Our task is to find a crystal. It should have a band gap of 7.555 eV, within 0.200 eV. The candidates are 12 crystals that contain silicon, and we calculate them one by one with PBE0@PBE in GPAW. Keep in mind how the structures were prepared. They were relaxed earlier with PBE. The table below lists the mean atomic mass of every candidate. These values are already known.

```
candidate,structure,mean atomic mass (u)
CdSi2SnO7,C2,36
HfSi2GeO8,Pmmm,36
Si2Ge3SnN8,Pm,36
Si3Ge3N8,Pm,30
SiSnC2,P6_3mc,43
SiO2,P6_422,20
SnSiO4,Cmmm,35
SiAs2O5,Cmc2_1,32
Hf2SiSnO8,Immm,53
MgSiO3,R3c,20
Si5Sn,Imm2,43
CaMgSi2O6,C2/c,22
```

Earlier results for crystals that contain silicon show a trend. Those with a higher mean atomic mass mostly have a smaller band gap. We use this to guide our choice.

First we calculate HfSi2GeO8. The result is 4.226 eV. This falls short of the target. Next we look for a lower mean atomic mass. We take SiO2, whose mean atomic mass is 20 u. It yields 8.139 eV. A linear estimate from the last two results places the target near a mean atomic mass of 22 u. The closest remaining candidate is CaMgSi2O6, at 22 u, giving 7.537 eV. So this crystal matches the target of 7.555 eV. We can stop the search now.